## Biaxial strain in the (100) plane as a means of setting the minimum direct gap of CdCu2SiTe4 (I-42m)

At what biaxial strain in the (100) plane does the minimum direct gap of CdCu2SiTe4 (I-42m) reach 0.371 eV, within 0.006 eV? We answer this with PBEsol calculations in VASP 6.6.1. Runs are limited to -4.5, -3, -1.5 and 0 %, and no intermediate settings are available.

The first run, at 0 %, gives 0.386 eV. At the extreme setting used first, the value was too high. Settings on one side are therefore the only ones left, and −1.5 % was tried next. It gave 0.371 eV. The target value is thus reached within the tolerance, and the search ends at this point.